Which of 8 crystals of space group C2/m comes to a volume per atom of 25.29 Å³, within 0.60 Å³? Calculations with PET-OMat-S+D3(BJ) in UPET 0.3.1, made one candidate at a time, answer this. The following table gives the known mean atomic mass for every candidate.

<table>
<tr><th>candidate</th><th>mean atomic mass (u)</th></tr>
<tr><td>K4NaCl5</td><td>36</td></tr>
<tr><td>Nb2O5</td><td>38</td></tr>
<tr><td>TiO2</td><td>27</td></tr>
<tr><td>HfPtS4</td><td>84</td></tr>
<tr><td>InAgCl4</td><td>61</td></tr>
<tr><td>Sb2Te3</td><td>125</td></tr>
<tr><td>VSn4S10</td><td>56</td></tr>
<tr><td>SbAsS3</td><td>59</td></tr>
</table>

Earlier results show a tendency among crystals of space group C2/m: a higher mean atomic mass mostly goes with a larger volume per atom. This served as a guide for the choice. A first calculation for TiO2 gave 12.03 Å³. With the result too low, a higher mean atomic mass was called for, and InAgCl4 (61 u) came next, giving 25.12 Å³. Its value matches the target of 25.29 Å³ within the tolerance, so this is the crystal I was looking for.